# Locating a crystal of a given minimum direct gap among crystals of space group P-3m1

Among 12 crystals of space group P-3m1, we look for a minimum direct gap of 2.03 eV, within 0.20 eV, and run LDA in GPAW 26.7.0 on one candidate at a time.

Earlier calculations give the mean nearest-neighbour distance of each candidate, as the table lists.

| candidate | mean nearest-neighbour distance (Å) |
|---|---|
| MgH2O2 | 1.1972 |
| WSeS | 2.4278 |
| CaCd2As2 | 2.7228 |
| LaLuSc2O6 | 2.0769 |
| Sc2Se3 | 2.6061 |
| SrZn2As2 | 2.6051 |
| MgPb2Se3 | 2.8754 |
| CaAl2C2 | 2.1580 |
| BeS | 2.0680 |
| Al5InN6 | 2.0450 |
| SrMg2As2 | 2.7395 |
| LaSc2BiO6 | 2.0975 |

Earlier results for crystals of space group P-3m1 show that those with a larger mean nearest-neighbour distance mostly have a smaller minimum direct gap. This guides the choice of candidates.

For WSeS, the first candidate, we obtain a minimum direct gap of 1.77 eV. Since the value lies below the target, we choose a smaller mean nearest-neighbour distance and calculate CaAl2C2 (2.1580 Å), which gives 1.87 eV. It is the crystal the search is after, so no further candidate is checked.